This part concerns AlMoB (Cmcm). Using PBEsol calculations in Quantum ESPRESSO, I search for the thickness of a film with (001) faces at which its work function is 4.392 eV, give or take 0.005 eV. Runs are possible only at 6.2, 7.7, 9.3 and 10.8 Å, so the answer has to come from these settings.

I started at 7.7 Å, which gives 4.470 eV. The value is too high so far. With only one point the direction is unknown, so next I calculated at 6.2 Å and got 4.486 eV.

The last step went the wrong way. The next run, at 9.3 Å on the opposite side, gives 4.415 eV. The result is still short of the target, so I went further, to 10.8 Å. The result there is 4.391 eV. This meets the target within the tolerance, so I concluded the search after four runs.